Finding the share of Na replaced by Ag at which NaAlO2 (R-3m) reaches a set lattice parameter c

At which share of Na replaced by Ag does the lattice parameter c of NaAlO2 (R-3m) reach 15.76 Å, within 0.09 Å? I answer this with r2SCAN+D4 calculations in the unnamed code. The workflow only runs at a fixed set of settings, so I can choose among 0, 33.3, 66.7 and 100 % and no other values.

My first run is at 33.3 % and gives 16.43 Å. This is too high. To learn which way to move, I run a second point at 100 %, which gives 17.59 Å. The last step went the wrong way, so I run at 0 %, on the other side. It gives 15.78 Å. That is within the tolerance, so the search stops here.